The thickness of a film with (100) faces at which WO3 (P4/ncc) reaches a target band gap

We determine the thickness of a film with (100) faces at which WO3 (P4/ncc) has a band gap of 1.9 eV. The tolerance is 0.1 eV. Calculations use PBEsol as implemented in VASP. Calculations are available only at 5.3, 7.9, 10.5 and 13.2 Å.

Our first run uses 13.2 Å and returns 1.1 eV.

The first run used a setting at one end of the range and gave a value that is too low. Only settings on one side remain. The next run therefore uses 7.9 Å, which gives 1.9 eV. The search is complete after two runs, as this result lies within the tolerance.